For AlN (zinc blende), the aim is to find the isotropic strain at which the pressure becomes -12.22 GPa, within 0.80 GPa. This was done with PBE, using the unnamed code. Keep in mind that we can run it at -2.5, -2, -1.5, -1, -0.5, +0.5, +1, +1.5, +2, +2.5 and +3 %, and at no other setting.

The first setting tried was -2 %, and it gave 13.14 GPa. The value so far is too high. Since compressing the lattice raises the pressure, the next setting belongs on the side that corrects this, so I tried +0.5 %, which gives -2.80 GPa. A linear estimate from the last two runs gives about +1.98 %. The next run was therefore at +2 %, the nearest available setting, with a result of -10.18 GPa. Drawing a straight line through the last two results puts the target at roughly +2.41 %. The closest setting I could use was +2.5 %, and it gave -12.33 GPa. This result is close enough to -12.22 GPa, so no further runs are needed. The search took four runs in total.

The table below lists every run from the steps above, in the order they were done.

```
strain (%)  pressure (GPa)
-2                   13.14
0.5                  -2.80
2                   -10.18
2.5                 -12.33
```